At which biaxial strain in the (100) plane does the band gap of KZrCuS3 (Cmcm) come to 0.52 eV, within 0.01 eV? We find out with PBE in Quantum ESPRESSO 7.5. We restrict the search to the settings we can compute, which are -1, 0, +1 and +2 %.

We start at 0 %. The result is 0.63 eV. Too high. To find the direction we need a second point. At -1 % the result is 0.68 eV. We draw a straight line through the last two results. It hits the target near +2.2 %. We run at +2 %, the closest setting, and get 0.52 eV. This meets the target of 0.52 eV. The search ends.